## A target density among crystals of three elements

Which of 12 crystals of three elements has a density of 5.2 g/cm³, within 0.3 g/cm³? We calculated the density for one candidate at a time with PET-MAD-S 1.6 in UPET. Each candidate's mean atomic mass, already known, is given below.

```
candidate  structure  mean atomic mass (u)
PtRu2W       Heusler                   145
CdHg2Se3        P3m1                   125
WMoSi4        P4/nmm                    65
Al2GaP3         Imm2                    36
Ti3VC4        I4/mmm                    30
In4AuIr         R-3m                   141
LaNbSe4       I4_1/a                    91
Y4AlN5          R-3m                    45
KSnAs         P6_3mc                    78
ZrNb3C4         R-3m                    52
Al4AsP3           Cm                    34
Sc3GaO6           R3                    30
```

The choice is guided by earlier results for crystals of three elements: in these, a higher mean atomic mass usually comes with a higher density. For KSnAs, the first candidate, the density is 4.1 g/cm³. The result is below the target, so we moved to LaNbSe4, whose mean atomic mass is higher at 91 u. It gives 5.3 g/cm³. This meets the target of 5.2 g/cm³, so it is the crystal in question.